## Search among crystals of space group P-31m that contain nitrogen for a target elastic constant C12

Among 11 crystals of space group P-31m that contain nitrogen, one with an elastic constant C12 of 146.58 GPa is sought. The tolerance is 8.00 GPa. Candidates are calculated one after another with MACE-MPA-0 in MACE 0.3.16. The mean nearest-neighbour distance of each candidate is known from earlier calculations. The table lists these values.

| candidate | mean nearest-neighbour distance (Å) |
|---|---|
| Ti6NO2 | 2.078 |
| HfNb5N6 | 2.239 |
| HfW5N6 | 2.185 |
| Ta2N | 2.160 |
| Mo2N | 2.105 |
| HfTi5N6 | 2.165 |
| Mn2FeC6N6 | 1.374 |
| Cr2N | 1.921 |
| Mn2N | 1.942 |
| W2N | 2.122 |
| V6PN2 | 2.014 |

For crystals of space group P-31m that contain nitrogen, earlier results link mean nearest-neighbour distance and elastic constant C12. A higher value of one mostly comes with a higher value of the other. The choice of candidates follows this.

A first calculation for Mn2N yields an elastic constant C12 of 49.76 GPa. The value is below the target. The next candidate should have a larger mean nearest-neighbour distance. HfW5N6 has 2.185 Å, and it gives 364.79 GPa. A straight line through the last two results puts the target at a mean nearest-neighbour distance of about 2.017 Å. Among the remaining candidates, V6PN2 comes nearest, at 2.014 Å. It gives 152.04 GPa. This value is close enough to the target. No further crystal is checked.